This search aimed to find, among 14 tin-doped crystals, one whose substitution energy came within 0.2 eV of 1.5 eV. Each candidate was calculated in turn with r2SCAN+D3(BJ)-ATM using the unnamed code. The table below lists the distance to the site's neighbours of the candidates, as obtained in earlier calculations.

```
candidate     crystal structure                                                               defect  mean distance to neighbours (Å)
SrSiO3         cubic perovskite                                           Sn-doped, cell of 40 atoms                           1.9948
Al5In2As4P3                 R3m                                           Sn-doped, cell of 42 atoms                           2.6302
AlCu2BS4                    I-4                                           Sn-doped, cell of 32 atoms                           2.5381
Ga6In2Sb3As5               P3m1                                           Sn-doped, cell of 48 atoms                           2.6768
Al4Se3S                    P3m1                                           Sn-doped, cell of 32 atoms                           2.5848
Sc4In3N7                   C2/m                                           Sn-doped, cell of 28 atoms                           2.2276
Ga2Mo2C                P6_3/mmc                                           Sn-doped, cell of 40 atoms                           2.9209
RuP3                        P-1                                           Sn-doped, cell of 48 atoms                           2.4427
CdS                    wurtzite                                           Sn-doped, cell of 48 atoms                           2.7481
ZnS                      P6_3mc                                           Sn-doped, cell of 32 atoms                           2.5553
Zn2PN3                   Cmc2_1                                           Sn-doped, cell of 36 atoms                           2.0067
PdBi2                    I4/mmm  Sn-doped, −1.2% biaxial strain in the (001) plane, cell of 27 atoms                           3.3637
ZrO2                   P4_2/nmc                                           Sn-doped, cell of 48 atoms                           2.0142
VCu3S4                    P-43m                                           Sn-doped, cell of 32 atoms                           2.4188
```

For tin-doped crystals, a larger distance to the site's neighbours had mostly coincided with a lower substitution energy in earlier results, so candidates were selected with this in mind.

The search began with Sn-doped Al5In2As4P3, which gave 2.8 eV. To bring the value down, the search moved to a larger distance to the site's neighbours: Sn-doped Ga2Mo2C, with 2.9209 Å, gave 0.3 eV. A straight line through the last two results gave about 2.7814 Å for the distance to the site's neighbours at the target. The candidate left closest to this was Sn-doped CdS, at 2.7481 Å, and it gave 1.6 eV. The search was complete when Sn-doped CdS gave 1.6 eV, meeting the target of 1.5 eV after three runs.